Which of these 9 films with (11-20) faces has an electron affinity of 3.4 eV, within 0.1 eV? I answered this with PBE+D4 calculations in VASP, one candidate after another. Before these calculations I relaxed the structures with PBEsol. Below is the band gap of each candidate, taken from earlier calculations.

```
candidate,crystal structure,film,band gap (eV)
GaAlAs2(11-20),P3m1,6.0 Å,0.84
GaAs(11-20),wurtzite,8.0 Å,1.40
Cd2SeS(11-20),R3m,6.3 Å,1.66
SrAl2Si2(11-20),P-3m1,4.2 Å,0.70
InN(11-20),wurtzite,7.1 Å,0.55
Al2GaP2N(11-20),P3m1,5.5 Å,0.67
K3Ca3C3S2O7F3(11-20),–,"8 Å, S at the surface",3.39
GaInAsP(11-20),P3m1,4.1 Å,1.74
ZnS(11-20),wurtzite,5.7 Å,2.86
```

Earlier results for films with (11-20) faces show that those with a larger band gap mostly have a smaller electron affinity. I use this to guide the choice.

I start with GaAs(11-20), which gives 3.8 eV. The result is too high. Next is GaInAsP(11-20), whose band gap is larger at 1.74 eV, and it gives 3.8 eV. To bring the value down I go to a larger band gap: ZnS(11-20) at 2.86 eV gives 3.3 eV. I stopped here, since this crystal fits the target of 3.4 eV.